**GaCuTeS (I2_12_12_1): setting the volume per atom through the choice of biaxial strain in the (010) plane**

I searched for the biaxial strain in the (010) plane that gives GaCuTeS (I2_12_12_1) a volume per atom of 21.86 Å³, accepting a deviation of 0.02 Å³. All runs used PET-OMAD-S with UPET. Please keep in mind that only -2.4, -1.6, -0.8 and 0 % can be computed. Intermediate settings are not accessible.

At 0 %, the calculation gives 22.30 Å³. At this point the result is too high. It is known that stretching a crystal usually gives it more volume, so the search moves to -1.6 %. This gives 22.01 Å³. A straight line through the last two runs reaches the target at about -2.43 %. The nearest available setting is -2.4 %, which gave 21.86 Å³. This lies within the tolerance, so the search ends here.

All of the runs discussed so far are collected in the following table, in the sequence in which they were performed.

```
strain (%)  volume per atom (Å³)
0                          22.30
-1.6                       22.01
-2.4                       21.86
```